Setting the mean nearest-neighbour distance of BaAg2As2 (I4/mmm) by share of Ba replaced by Sr

The mean nearest-neighbour distance of BaAg2As2 (I4/mmm) depends on the share of Ba replaced by Sr. Target: 2.795 Å, tolerance 0.002 Å. Each run is a PET-OMAD-S calculation in UPET. We can run at 0, 50, 75 and 100 % and at no other setting.

The first run is at 75 %. It gives 2.786 Å.

Too low, and one point cannot show the trend. Second run at 100 %: 2.775 Å.

By a straight line through the last two results, the target lies at about 55 %. Closest setting: 50 %. It gives 2.795 Å.

The target was 2.795 Å. This result is within the tolerance, so the search stops.